This search fixes the share of Ge replaced by Si for which GeO2 (rutile) reaches a lattice parameter a of 4.2982 Å, give or take 0.0080 Å. Calculations: rigid-ion Morse, LAMMPS 22 Jul 2025. The setup allows runs at 0, 25, 50, 75 and 100 % and at no other settings.

Starting point 50 %. Result: 4.3567 Å. The result lies above the target. To find out which way to go, we run at 100 % and get 4.2744 Å. The linear estimate from the last two runs points to 86 %. We run at 75 %, the closest setting we have, and get 4.3127 Å. The available settings offer no match. 75 % and 100 % are neighbours whose results enclose 4.2982 Å, and both miss it by more than the tolerance. The nearest is 75 %, which gives 4.3127 Å, and a straight line between the results crosses the target near 84 %.